The question here is which of 8 films that contain tellurium has a minimum direct gap of 0.355 eV, within 0.060 eV. The minimum direct gap was calculated with PBEsol in VASP, for one candidate at a time. Below, the candidates are listed together with their mean nearest-neighbour distance from earlier calculations.

| candidate | crystal structure | film | mean nearest-neighbour distance (Å) |
|---|---|---|---|
| Sn2PbTe3(001) | – | 10 Å, Sn at the surface | 3.09 |
| YInTeSe(11-20) | R3m | 8.4 Å | 2.86 |
| Bi2Sb2Te3Se3(010) | C2/m | 8.4 Å | 2.72 |
| AgInTe2(110) | I-42d | 4.5 Å | 2.71 |
| CaPbTe2(11-20) | R-3m | 9.0 Å | 3.05 |
| BeTe(110) | zinc blende | 11.9 Å | 2.40 |
| Zn2HgTe3(11-20) | P3m1 | 4.4 Å | 2.59 |
| Mg4TeSe3(010) | Cm | 6.4 Å | 2.55 |

In earlier results for films that contain tellurium, the mean nearest-neighbour distance and the minimum direct gap mostly move in opposite directions, so that a larger mean nearest-neighbour distance goes with a smaller minimum direct gap. We use this to pick candidates.

Starting with Zn2HgTe3(11-20), we obtain a minimum direct gap of 1.890 eV. The value lies above the target. A crystal with a larger mean nearest-neighbour distance is therefore next: Sn2PbTe3(001), whose mean nearest-neighbour distance is 3.09 Å. It gives 0.322 eV. With this result, the crystal is identified after two runs.